I ask at which shear strain ε_xy the energy above the undeformed crystal of BeS (zinc blende) reaches 1.7 meV/atom, within 0.3 meV/atom, and answer it with PBE calculations in the unnamed code. The available settings are limited to +0.29, +0.57, +0.86, +1.14, +1.43, +1.71 and +2 %. No other settings can be run.

A first calculation at +0.86 % yields 1.1 meV/atom.

With the value too low at this point, I use the fact that the energy rises as the crystal is deformed further. Accordingly I run +1.14 % next, which gives 1.9 meV/atom. The result falls inside the tolerance, and I stop the search at this point.